## Locating, among crystals that contain sodium, a crystal of given band gap

Which of 13 crystals that contain sodium reaches a band gap of 2.016 eV, within 0.100 eV? To answer this, I computed the band gap of one candidate at a time with PBEsol in Elk. The crystal structures were relaxed beforehand with PBE. I list below the mean atomic mass of each candidate, which is known in advance.

\begin{tabular}{lr}
\hline
candidate & mean atomic mass (u) \\
\hline
NaF (rock salt) & 21.0 \\
NaTlO2 (R-3m) & 64.8 \\
NaAg (Fd-3m) & 65.4 \\
CsNaS (P4/nmm) & 62.7 \\
NaIn (Fd-3m) & 68.9 \\
NaBeAs (P6\_3/mmc) & 35.6 \\
NaAgBrCl (R3m) & 61.6 \\
NaMgSb (P4/nmm) & 56.4 \\
Na3SI (Pm-3m) & 45.6 \\
NaLuBiI (P4/mmm) & 133.5 \\
NaTaO3 (cubic perovskite) & 50.4 \\
Cs2Na2TeS (P4mm) & 78.6 \\
NaNbO3 (R3m) & 32.8 \\
\hline
\end{tabular}

I chose candidates using a trend seen in earlier results for crystals that contain sodium: those with a higher mean atomic mass mostly have a smaller band gap. My first calculation was for NaLuBiI, giving 0.000 eV. The value falls short of the target. I therefore chose a candidate with a lower mean atomic mass, namely Cs2Na2TeS (78.6 u), and obtained 1.925 eV. This crystal is therefore the one I was looking for.